Among 10 crystals of space group Immm, the one with a phonon-limited resistivity at 300 K of 5.7 μΩ cm, within 0.2 μΩ cm, is sought. The phonon-limited resistivity at 300 K is calculated with PBEsol in the unnamed code for one candidate at a time.

The following table lists the Fermi velocity of every candidate, as known from earlier calculations.

```
candidate  mean Fermi velocity (×10⁵ m/s)
Rh2Ir                               5.030
PtRh2                               4.077
PtRu2                               4.902
Cu2Ru                               3.653
PdRh2                               3.238
Cu2Ag                              10.592
AlMo3                               3.879
WMo3                                7.047
TiMo3                               5.156
NiRh2                               2.710
```

For crystals of space group Immm, it is known from earlier results that a higher Fermi velocity is mostly accompanied by a lower phonon-limited resistivity at 300 K. This trend is used to select the next candidate.

The calculation of Rh2Ir is carried out first and gives 6.1 μΩ cm.

The last result exceeds the target. A candidate with a higher Fermi velocity is therefore calculated: TiMo3 (5.156 ×10⁵ m/s), which yields 7.9 μΩ cm.

The calculation of TiMo3 does not follow the rule of thumb, as the result moved away from the target. Other factors besides the Fermi velocity are thus involved, and the search continues. A higher Fermi velocity is sought in the next candidate because the last result lies above the target. This leads to WMo3, with 7.047 ×10⁵ m/s, which gives 5.5 μΩ cm.

This is within the tolerance around the target of 5.7 μΩ cm, so this crystal is the one sought. The search is ended after three runs.